Calculations with PBE in VASP are run on one candidate at a time to find which of 11 crystals that contain iron has a formation energy of -0.19 eV/atom, within 0.02 eV/atom. For each candidate, the mean nearest-neighbour distance is already available from earlier calculations and is collected in the table that follows.

```
candidate   structure  mean nearest-neighbour distance (Å)
GdFe2Ge2       I4/mmm                               2.5015
FeCo2WP2       Pmc2_1                               2.2348
Fe2CoNi2       I4/mmm                               2.4325
Fe2SeS           C222                               2.2699
Fe7Ni           Im-3m                               2.4668
Fe3Mo3Ge2        Pmmm                               2.6175
NbFePb2O6      P4/mmm                               2.1307
ScFe5Sn2C2     I4/mmm                               2.1560
FeCoPd           I4mm                               2.4881
MnFe2Co9       P4/mmm                               2.4953
FeS              Pnma                               2.2222
```

For crystals that contain iron, earlier results show that the mean nearest-neighbour distance and the formation energy mostly rise together, with a larger mean nearest-neighbour distance usually meaning a higher formation energy. This pattern guided which candidates were tried.

1. For FeS, the first crystal tried, the result is -0.28 eV/atom.
2. Since the value lies below the target, the search moves to a larger mean nearest-neighbour distance and takes Fe2SeS (2.2699 Å), which yields -0.20 eV/atom.

This crystal is therefore the one the search was looking for, found after two runs.